We calculate the isotopically pure lattice thermal conductivity at 300 K of 11 crystals of space group Imm2 one by one with PBEsol in VASP until one reaches 40.7 W/(m K) within 2.0 W/(m K). The following table shows the transverse speed of sound of each candidate, taken from earlier calculations.

```
candidate  transverse speed of sound (km/s)
Zn3Te2Se                               2.12
In5As4P                                2.25
Al3AsPN                                3.92
Si9Ge                                  4.78
Zn2HgSe2S                              1.95
Ga2Se2S                                2.14
Cd3Te2Se                               1.59
GaIn2P3                                2.85
B3SbAsP                                4.79
Si9Pb                                  3.72
CuSi2P3                                4.11
```

For crystals of space group Imm2, earlier results link a higher transverse speed of sound to a mostly higher isotopically pure lattice thermal conductivity at 300 K, and the search relies on this link.

For the first candidate, Cd3Te2Se, the calculation yields 4.9 W/(m K). The result is too low. A higher transverse speed of sound points to In5As4P, with 2.25 km/s, and the calculation gives 20.6 W/(m K). Drawing a straight line through the two latest results, we expect the target at a transverse speed of sound of about 3.09 km/s. We take GaIn2P3, at 2.85 km/s the closest left, and obtain 40.5 W/(m K). This crystal meets the target of 40.7 W/(m K), and the search stops.